## Finding the pressure that gives ScNbFe4 (P-6m2) the maximum atomic spin moment we want

Which pressure gives ScNbFe4 (P-6m2) a maximum atomic spin moment of 1.78 μB, to within 0.01 μB? We find out by calculating with PBE in GPAW 26.7.0. Here the calculations cover 0, 2.5, 5 and 7.5 GPa and no other settings.

We start at 0 GPa and get 1.82 μB. Starting at an end of the range, we get a value that is too high. That leaves one direction to search in. 5 GPa comes next and gives 1.71 μB. A straight line through our last two results says about 1.8 GPa. We pick 2.5 GPa, the setting nearest to it, and get 1.76 μB. No setting does the job. The neighbours 0 GPa and 2.5 GPa bracket 1.78 μB, but both miss the tolerance. Of the two, 2.5 GPa gets nearest, with 1.76 μB. Interpolating linearly between them, we would hit 1.78 μB at about 1.7 GPa.

This table collects the runs described above, in the order we did them.

| pressure (GPa) | max. spin moment of an atom (μB) |
|---|---|
| 0 | 1.82 |
| 5 | 1.71 |
| 2.5 | 1.76 |